Finding the right pressure for a target lattice parameter a of TiVMoN3 (P3m1)

We want to find the pressure at which TiVMoN3 (P3m1) has a lattice parameter a of 2.905 Å, to within 0.001 Å. The calculations use PET-OMAD-S in UPET 0.3.1. Keep in mind that the runs are limited to 0, 1.5, 3, 4.5 and 6 GPa.

Starting at 0 GPa, we obtain 2.910 Å. The current value is too high. From physics, pressure usually shortens the lattice parameters, so the search moves on to 3 GPa. The result is 2.900 Å. A straight line through the last two runs reaches the target at about 1.5 GPa. The nearest available setting is 1.5 GPa, and it gives 2.905 Å. This is within the tolerance, and no further runs are needed.